Target density in crystals of space group P-4m2

Target: a density of 11.31 g/cm³, within 0.30 g/cm³. Candidates: 10 crystals of space group P-4m2. Method: PET-MAD-S 1.6 in UPET 0.3.1, one candidate at a time.

For all candidates, the mean atomic mass is known in advance:

| candidate | mean atomic mass (u) |
|---|---|
| HfSnS4 | 71 |
| Nb6AuIr | 118 |
| Sn2PbP2 | 101 |
| SiC3 | 16 |
| RbTiCuN2 | 45 |
| ReW7 | 184 |
| GaCuSe2 | 73 |
| TaSiC2 | 58 |
| Ca2Si3Pb3 | 98 |
| Zr3In2Pb3N2 | 115 |

In earlier results for crystals of space group P-4m2, the mean atomic mass and the density mostly rise together. A higher mean atomic mass points to a higher density. This guides the search.

The first candidate is ReW7. Its density comes out as 19.10 g/cm³. Too high. We pick a candidate with a lower mean atomic mass, Sn2PbP2 (101 u). The result is 6.69 g/cm³. By a straight line through the last two points, the target lies at a mean atomic mass near 132 u. We pick Nb6AuIr, with 118 u. It gives 11.26 g/cm³. This crystal is the match. The search took three runs.